Which of 14 films that contain silicon has an ionisation energy of 5.540 eV, within 0.050 eV? The ionisation energy is calculated with PBE in GPAW, one candidate at a time. The atomic positions and cells come from an earlier relaxation with PBEsol.

The following table shows the band gap of each candidate. These values come from earlier calculations.

```
candidate	crystal structure	film	band gap (eV)
Sc2TiSiO7(010)	Cm	13.0 Å	3.719
Si2GeSnC2(010)	Cm	6.9 Å	0.258
Si2GeSn(11-20)	R3m	8.1 Å, H-capped	1.112
SiGeSn(001)	C2/m	10.6 Å, H-capped	0.904
Si2GeC(11-20)	R3m	3.5 Å	0.871
Zn5Si5Te2C5S3(11-20)	–	8 Å, Te at the surface	0.646
TiSiGeC(11-20)	P3m1	7.3 Å	0.383
TiPdSi(110)	half-Heusler	10.3 Å	0.163
ZnSiP2(11-20)	R3m	7.5 Å	0.546
Si3Ge(11-20)	P3m1	3.9 Å, H-capped	3.041
Si5Ge(010)	Imm2	5.8 Å, H-capped	1.473
Mg2Si3GeN6(110)	–	10 Å, Ge at the surface	2.205
Si15P2N18(0001)	–	7 Å, P at the surface	1.373
Si15As2N18(0001)	–	7 Å, As at the surface	1.202
```

Earlier results for films that contain silicon show a pattern. Those with a larger band gap mostly have a higher ionisation energy. That helps steer the search. Starting with Si2GeSn(11-20), we get 4.576 eV. This is below the target. A candidate with a larger band gap should help, and Si3Ge(11-20) has one, at 3.041 eV. Its result is 5.508 eV. It lies within the tolerance, so this is the crystal that was sought. The search took two runs.